We look for a volume per atom of 11.8 Å³, within 0.2 Å³, among 11 crystals that contain cobalt. One crystal is calculated at a time. The method is r2SCAN, and the program is VASP. The mean atomic masses of all candidates are known in advance. They are shown below.

| candidate | structure | mean atomic mass (u) |
|---|---|---|
| YFeCo | Imma | 67.89 |
| CoPtSiGe | P2_1 | 88.68 |
| VAlCo2 | P4/mmm | 48.95 |
| CoCuAgIr | P3m1 | 105.64 |
| CoMoSi4 | R-3m | 44.54 |
| Al3Co | P6_3/mmc | 34.97 |
| VCo2Si2 | I4/mmm | 45.00 |
| CoAu2Sn | Heusler | 142.90 |
| CoPdPt6Si8 | Pm | 97.53 |
| TiTaCo3Ru3 | P-4m2 | 88.60 |
| CoB | NiAs type | 34.87 |

The choice of candidate relies on earlier results for crystals that contain cobalt. In those results, the volume per atom is mostly larger where the mean atomic mass is higher.

The search starts with CoPdPt6Si8. The result is 14.6 Å³.

The value exceeds the target. The search moves to a lower mean atomic mass. VAlCo2 has 48.95 u and gives 11.7 Å³.

The target is met by VAlCo2, with 11.7 Å³, after two runs.